Which of 8 crystals of space group Imma reaches a band gap of 4.270 eV, within 0.100 eV, is settled by calculation. With PBEsol in GPAW, the candidates are treated one at a time. The geometry of each crystal comes from an earlier relaxation with LDA, which is a different method from the one used here. The mean atomic mass is already known for all candidates. It is listed in the following table.

| candidate | mean atomic mass (u) |
|---|---|
| ScAlMgO4 | 23 |
| ScZnAlO4 | 29 |
| MgSn2O4 | 47 |
| MgCuAg | 65 |
| MgCuHg | 96 |
| AgPtPb | 170 |
| MgZnCu | 51 |
| ZrSnS4 | 56 |

The choice is guided by what earlier results show for crystals of space group Imma: a higher mean atomic mass usually comes with a smaller band gap.

First we calculate ZrSnS4, which gives 0.306 eV. To bring the value up, we move to a lower mean atomic mass and take ScZnAlO4, at 29 u. The calculation gives 3.506 eV. The two latest results, taken on a straight line, point to a mean atomic mass of roughly 23 u. We choose ScAlMgO4, whose mean atomic mass of 23 u is the nearest remaining, and obtain 4.247 eV. Since the result is within the tolerance, the search has found its crystal.